The question considered here is at which strain along [11-20] under uniaxial stress the volume per atom of LuAl7Au3 (R-3c) reaches 18.074 Å³, to within 0.008 Å³. It is answered by calculations with PBE in the unnamed plane-wave code. It should be understood that results can be obtained solely at -1, -0.5, 0, +0.5 and +1 %.

The search begins at 0 %, where the value obtained is 18.000 Å³.

The next run uses +1 % and gives 18.079 Å³. This setting was chosen because the value so far was too low, and stretching a crystal usually gives it more volume.

It agrees with the target of 18.074 Å³ within the tolerance, which concludes the search.

Exactly 18.074 Å³ would, on interpolation between the runs, correspond to a setting of about +0.937 %.